Target: an ionisation energy of 5.53 eV, within 0.05 eV. Candidates: 11 sheets that contain platinum. Each is calculated in turn with PBE in CP2K. Structures had been relaxed with PBE+D3(BJ) before these calculations.

The table lists the band gap of each candidate, taken from earlier calculations.

\begin{tabular}{lrr}
\hline
candidate & form & band gap (eV) \\
\hline
Pt2SnSe6 & 2 layers & 0.5 \\
HfPt2S6 & 2 layers & 1.0 \\
PtSnSe4 & single layer & 0.9 \\
VPt2Se6 & 2 layers & 0.2 \\
Hf4PtSe2S8 & single layer & 0.9 \\
HfPt2Se6 & single layer & 0.8 \\
PtSnS4 & single layer & 1.3 \\
PtSn2Se4S2 & single layer & 1.1 \\
PtS2 & 4 layers & 0.5 \\
PtSe2 & parallel, Se over a deeper Se & 0.3 \\
PtO2 & parallel, O over O & 1.5 \\
\hline
\end{tabular}

Earlier results for sheets that contain platinum suggest that a larger band gap usually comes with a higher ionisation energy. The search uses this.

First: Pt2SnSe6. Result: 5.07 eV. The result falls short of the target, so a crystal with a larger band gap follows. HfPt2Se6, with 0.8 eV, gives 5.25 eV. Linear estimate: a band gap of about 1.3 eV. Nearest remaining candidate: PtSnS4, at 1.3 eV. Result: 6.25 eV. The last result is too high. A smaller band gap points to PtSnSe4 (0.9 eV), which gives 5.54 eV. That matches 5.53 eV within the tolerance. The search stops after four runs.